Finding a crystal of chosen mean nearest-neighbour distance among crystals that contain gallium

Target: a mean nearest-neighbour distance of 2.39 Å, within 0.01 Å, among 10 crystals that contain gallium. Each candidate is calculated in turn using PBEsol+D3 in SIESTA. Each candidate's mean atomic mass is known in advance:

```
candidate           mean atomic mass (u)
AlGaCu2Te4 (I-4)                      92
Al2Ga2Se3S (P3m1)                     58
GaIn3Sb3P (Pmm2)                     101
AlGaCu2O4 (P-3m1)                     36
Ga3AsP2 (Imm2)                        58
Ga2AsP (P-4m2)                        61
Ga3AlAs4 (P-4m2)                      67
GaSb (wurtzite)                       96
GaCuTe2 (I-42d)                       97
AlGaIn2Se6 (P-6m2)                    80
```

For crystals that contain gallium, earlier data link a higher mean atomic mass to a larger mean nearest-neighbour distance in most cases, and this steers the selection. A first calculation, for GaCuTe2, gives 2.56 Å. That is too high. The next candidate has a lower mean atomic mass: AlGaIn2Se6 (80 u), which gives 2.57 Å. Against the rule of thumb, AlGaIn2Se6 lands further from the target. The mean atomic mass alone does not decide the outcome, and the search goes on. As the value is above the target, Ga2AsP is chosen next for its lower mean atomic mass of 61 u. It yields 2.39 Å. The search ends with this crystal, which meets the target after three runs.